Here 13 crystals of space group P2/m are screened for a longitudinal speed of sound of 5.10 km/s, with a tolerance of 0.10 km/s, by calculating one candidate after the other with MACE-MPA-0 in MACE 0.3.16.

The candidates and their mean nearest-neighbour distances, as obtained in earlier calculations, are as follows:

| candidate | mean nearest-neighbour distance (Å) |
|---|---|
| NbMo | 2.7523 |
| Sn4Pb2Se3S3 | 2.9899 |
| GaIn3Cu4O8 | 1.9312 |
| Pb4TeSeS2 | 3.0587 |
| Cd2Sn4Se3S3 | 2.8708 |
| AlAgPt2Mo12 | 2.5356 |
| TaNb2Re | 2.7511 |
| ZnFe6Ge | 2.4856 |
| Ru5Si2Ge | 2.4501 |
| TaNb2VO8 | 1.9743 |
| TiAl8CoNi4 | 2.4501 |
| Nb5W | 2.8046 |
| TaNbAs4 | 2.6172 |

Earlier results for crystals of space group P2/m show that those with a larger mean nearest-neighbour distance mostly have a lower longitudinal speed of sound, which helps guide the choice of the next candidate.

First up is AlAgPt2Mo12, with a result of 5.79 km/s.

That is too high, so the next candidate should have a mean nearest-neighbour distance that is larger: TaNb2Re, with 2.7511 Å. It gives 5.19 km/s.

This is the one we were after, which ends the search after two runs.